Lattice parameter c of SrSn2PbO6 (P-6m2) as a function of pressure

Calculations in CP2K with PBEsol are used here. They should find the pressure at which SrSn2PbO6 (P-6m2) reaches a lattice parameter c of 5.514 Å, within 0.005 Å. Each run must use one of the listed settings. These are 0, 1.5, 3 and 6 GPa.

Run one is at 0 GPa. It yields 5.538 Å. Here the result is too high. It is known that pressure usually shortens the lattice parameters. Following this, we try 1.5 GPa. It yields 5.511 Å. Close enough. The target of 5.514 Å is reached, and the search ends after two runs.